We want to find which of 13 crystals that contain gallium has an effective hole mass of 0.087 mₑ, within 0.007 mₑ. We calculate the effective hole mass for one candidate at a time with PBEsol+D3(BJ) in SIESTA 5.4.2. We first relax all structures with PBEsol and then carry out the calculations on them.

The table below lists the band gap for each candidate, taken from earlier calculations.

```
candidate    structure  band gap (eV)
Al2GaIn2As5        R3m           0.33
Al2GaAsP2        I-4m2           1.42
AlGa2InP4           Pm           1.24
Al2GaP2N         I-4m2           0.34
Al2GaSbP2        I-4m2           0.91
AlGa2InAs4          Pm           0.31
Ga3AsP2             Cm           1.05
GaBSbP            P3m1           0.64
Ga2BP3            Imm2           0.69
AlGaInAs3           P1           0.71
GaCuTe2          I-42d           0.47
Al2GaInO6           Cm           2.10
GaAlAs2          P-4m2           1.10
```

The choice follows a trend from earlier results. In crystals that contain gallium, the effective hole mass is mostly larger when the band gap is larger.

Our first calculation treats Al2GaP2N and gives an effective hole mass of 0.254 mₑ.

Since the last value is too high, the next candidate is AlGa2InAs4, with a smaller band gap of 0.31 eV. We obtain 0.077 mₑ.

To raise the result, we look for a crystal with a larger band gap. Al2GaIn2As5, at 0.33 eV, gives 0.091 mₑ.

This matches 0.087 mₑ within the tolerance, so the search ends here after three runs.